Setting the electron affinity of Sn (diamond) through adjustment of the thickness of a hydrogen-capped film with (110) faces

The question addressed here is which thickness of a hydrogen-capped film with (110) faces gives Sn (diamond) an electron affinity of 3.82 eV, to within 0.03 eV. Runs are carried out with PBEsol in VASP 6.6.1. Only the settings 4.6, 6.9, 9.2 and 11.5 Å are available for these runs.

Starting at 9.2 Å yields 3.94 eV. This is above the target, and a single run does not show which way to move, so a second run is made at 11.5 Å. It gives 4.11 eV.

That moved away from the target, so the search turns round to 6.9 Å, giving 3.82 eV. The target is reached to within tolerance, and the search ends.

All runs discussed in this section are collected in the table below, in chronological order.

| thickness (Å) | electron affinity (eV) |
|---|---|
| 9.2 | 3.94 |
| 11.5 | 4.11 |
| 6.9 | 3.82 |